Using VASP with PBE+D3(BJ), we calculate the volume per atom of 12 crystals that contain tungsten one at a time, until one reaches 19.9 Å³ within 0.1 Å³. Below, every candidate appears with its known mean atomic mass.

```
candidate           mean atomic mass (u)
ReWSe2S2 (R3m)                        99
W4Te3S5 (Pm)                         107
TaWP2Cl2 (P-6m2)                      83
VWMo2S8 (Pm)                          57
Hf3WS8 (Imm2)                         81
WSe2 (P6_3/mmc)                      114
NbWMo2S8 (Cm)                         60
ReWSeS3 (Cm)                          91
W4Se5S3 (P3m1)                       102
W2Mo2Te3Se5 (P3m1)                   111
W2Mo2Se5S3 (P3m1)                     88
NbW3Te4S4 (P3m1)                     107
```

For crystals that contain tungsten, earlier results mostly pair a higher mean atomic mass with a larger volume per atom. Candidates are picked with this in mind. A first run on W2Mo2Se5S3 yields 18.8 Å³. Since the result falls short, the next pick has a higher mean atomic mass: ReWSe2S2 at 99 u, yielding 18.5 Å³. This run on ReWSe2S2 went the wrong way, showing that mean atomic mass is not the only factor. We continue the search. With the result too low, we turn to WSe2, which has a higher mean atomic mass (114 u). Result: 19.9 Å³. That matches the target of 19.9 Å³, and the search among crystals stops here.